**Matching a specified density among crystals of space group P1**

Target: density of 5.453 g/cm³, tolerance 0.100 g/cm³. Candidates: 12 crystals of space group P1. Method: PBEsol. Program: VASP. Calculations are made one candidate at a time.

Candidates and their known mean atomic mass:

```
candidate      mean atomic mass (u)
AlN                              20
Sc5Al11N16                       23
GaInAs2                          84
K2GaCl6                          40
CaSiH6                            9
ScAl2As3                         54
Si7Ge9                           53
Cs8Sn3Pb5Br24                   109
TiAl3                            32
PbHNO4                           41
BaSrTi2O6                        42
Zr5Au7Sn4                       144
```

In earlier results for crystals of space group P1, crystals with a higher mean atomic mass mostly also had a higher density, and this is used to direct the search.

For Si7Ge9, the first crystal calculated, the density comes out as 4.110 g/cm³. Below target. Selecting a higher mean atomic mass: GaInAs2, mean atomic mass 84 u, result 5.444 g/cm³. The value lies within the tolerance around the target of 5.453 g/cm³, so this crystal is the one sought.